Which of 10 crystals of space group P4/mmm has a maximum zone-centre phonon frequency without LO shift of 315 cm⁻¹, within 10 cm⁻¹? To answer this, the maximum zone-centre phonon frequency without LO shift was calculated for one candidate at a time with PET-OMat-S in UPET 0.3.1.

Each candidate's mean nearest-neighbour distance has been obtained in earlier calculations. The values are summarised in the following table.

| candidate | mean nearest-neighbour distance (Å) |
|---|---|
| TiMoN2 | 2.1386 |
| Mn2Pd5Pt | 2.7704 |
| Mg6Zn2CN | 2.3366 |
| Sr2CrAuO4 | 2.2458 |
| Co2Ni5Pt | 2.4928 |
| TiVPb2O6 | 2.1283 |
| LaZnPt2 | 2.8582 |
| InFePd6 | 2.7483 |
| Al7In | 2.8691 |
| Rh2WMo | 2.7515 |

Since, for crystals of space group P4/mmm, a larger mean nearest-neighbour distance has mostly been found together with a lower maximum zone-centre phonon frequency without LO shift, this trend served as a guide for the choice. Calculation starts with Mg6Zn2CN, which gives 587 cm⁻¹. As the value is above the target, LaZnPt2 is chosen next for its larger mean nearest-neighbour distance of 2.8582 Å, and it gives 158 cm⁻¹. A straight line through the last two results puts the target at a mean nearest-neighbour distance of about 2.6673 Å. Of the remaining candidates, InFePd6 comes nearest (2.7483 Å) and gives 206 cm⁻¹. Next, Co2Ni5Pt is chosen, since its mean nearest-neighbour distance of 2.4928 Å lies nearest to 2.4987 Å, where a straight line through the last two results meets the target. It gives 264 cm⁻¹. No crystal meeting the criterion was found. Taken together, the computed results and the search rule place the required mean nearest-neighbour distance between 2.3366 Å and 2.4928 Å, and none of the candidates not yet computed lies in this window. The nearest value obtained was 264 cm⁻¹, for Co2Ni5Pt.